**Selecting from films that contain strontium by surface energy**

This search goes through 10 films that contain strontium, calculating the surface energy of each in turn with PET-OMAD-S in UPET, until one reaches 0.41 J/m² within 0.02 J/m².

Earlier calculations give the mean nearest-neighbour distance of each candidate:

| candidate | crystal structure | film | mean nearest-neighbour distance (Å) |
|---|---|---|---|
| SrHfO3(100) | I4/mcm | 5.8 Å | 2.074 |
| Sr5Mg(10-10) | R32 | 6.0 Å | 3.543 |
| SrGa2CdPd(110) | P4/nmm | 4.4 Å | 2.668 |
| SrSnP(100) | P4/nmm | 4.3 Å | 2.586 |
| SrZrAl2Ge2(010) | Imm2 | 8.5 Å | 2.637 |
| BaSrAlGa3(11-20) | P3m1 | 8.8 Å | 2.775 |
| Sr2ZrTiO6(100) | I4/m | 5.6 Å | 2.007 |
| SrN2(100) | I4/mmm | 13.5 Å | 1.655 |
| SrAl2Si2(10-11) | P-3m1 | 6.5 Å | 2.574 |
| SrS(001) | rock salt | 12.1 Å | 2.949 |

Guiding the choice is a trend from earlier results for films that contain strontium: those with a larger mean nearest-neighbour distance mostly have a lower surface energy. The first candidate is Sr5Mg(10-10), and its surface energy comes out as 0.27 J/m². With the value too low, SrS(001) is tried next for its smaller mean nearest-neighbour distance of 2.949 Å. Result: 0.42 J/m². With a result matching 0.41 J/m², this crystal is the one looked for. It took two runs.